**The shear strain ε_xy at which Ge (diamond) attains a chosen energy above the undeformed crystal**

Here the question is at which shear strain ε_xy the energy above the undeformed crystal of Ge (diamond) comes to 3.2 meV/atom (within 0.3 meV/atom). Calculations with PBE in the unnamed plane-wave code provide the answer. Runs are available at +0.29, +0.57, +0.86, +1.14, +1.43, +1.71 and +2 % and at no other settings.

At +1.71 %, the starting point, the result is 4.6 meV/atom.
The value so far is too high. Since the energy rises as the crystal is deformed further, the next run moved to +0.86 %, which gave 1.2 meV/atom.
The runs at +0.86 % and +1.71 % bracket the target. At +1.43 %, in between them, we obtain 3.2 meV/atom.
This meets the target of 3.2 meV/atom within the tolerance, which concludes the search.